We searched for the biaxial strain in the (0001) plane that brings the minimum direct gap of HfS2 (CdI2 type) to 2.774 eV within 0.020 eV, using G0W0@PBE in ABINIT. Prior to these runs, each structure was relaxed with PBE+D3(BJ). The possible settings are -3.6, -2.4, -1.2 and 0 %, and no others.

At 0 %, the starting value is 2.849 eV. Since the first run was already at an end of the range and came out too high, all remaining settings lie on one side. −1.2 % is next and gives 2.782 eV. That is within tolerance, so no further run is needed. The search took two runs.